Matching a wanted electron affinity among films with (110) faces

Among 10 films with (110) faces, we search for one with an electron affinity of 3.92 eV, within 0.10 eV, calculating each candidate in turn with MS2 in VASP. The structures come from an earlier relaxation with r2SCAN.

Earlier calculations already give the band gap of each candidate, listed below.

```
candidate    crystal structure    film  band gap (eV)
MgO(110)           zinc blende  21.2 Å            3.2
YAsO4(110)            I4_1/amd  10.0 Å            4.0
HgTe(110)          zinc blende   6.9 Å            0.8
InSb(110)          zinc blende   9.2 Å            0.8
CaSe(110)            rock salt  12.5 Å            2.3
Pb2SeS(110)             P4/mmm   6.0 Å            1.7
Na2Se(110)        antifluorite  19.3 Å            2.5
HfSnS4(110)               Imma  10.4 Å            1.4
SnS2(110)                I-42d   7.8 Å            2.1
NbBiO4(110)             Cmc2_1   3.8 Å            3.2
```

For films with (110) faces, earlier results link the two properties in opposite directions: where the band gap is larger, the electron affinity is mostly smaller. That pattern steers the search.

The first candidate is SnS2(110), and its electron affinity comes out at 4.68 eV. That is too high, so we pick a crystal with a larger band gap: NbBiO4(110), with 3.2 eV. It gives 3.85 eV. The result for NbBiO4(110), 3.85 eV, meets the target, and the search ends after two runs.